Selecting from crystals of space group C2/m that contain nitrogen a crystal with a chosen effective hole mass

The task is to find which of 10 crystals of space group C2/m that contain nitrogen has an effective hole mass of 0.352 mₑ, within 0.020 mₑ. The effective hole mass is calculated with r2SCAN in VASP, one candidate at a time.

The table below lists the band gap of each candidate, as known from earlier calculations.

```
candidate    band gap (eV)
YSc2In2N5            1.819
Hf2N2O               2.417
Mg3ZnW4N8            0.903
Ca2HgC3N6            1.891
AlIn3N4              1.150
YSc5N6               0.380
Y2Sc2AlN5            0.700
Y2AlN3               1.062
Sc5Al3N8             0.893
YSc4AlIn2N8          1.571
```

Earlier results for crystals of space group C2/m that contain nitrogen show that those with a larger band gap mostly have a larger effective hole mass. This guides the choice of the next candidate.

The search starts with YSc2In2N5. Its effective hole mass is 0.573 mₑ. To bring the value down, we move to a smaller band gap and take AlIn3N4, at 1.150 eV. The calculation gives 0.844 mₑ. Against expectation, AlIn3N4 ends up further from the target. The band gap is a guide, not a law, and the search continues. Since the value is too high, the next candidate is YSc5N6, with a smaller band gap of 0.380 eV. Its result is 0.353 mₑ. The result meets the target of 0.352 mₑ within the tolerance, and this crystal is the one sought.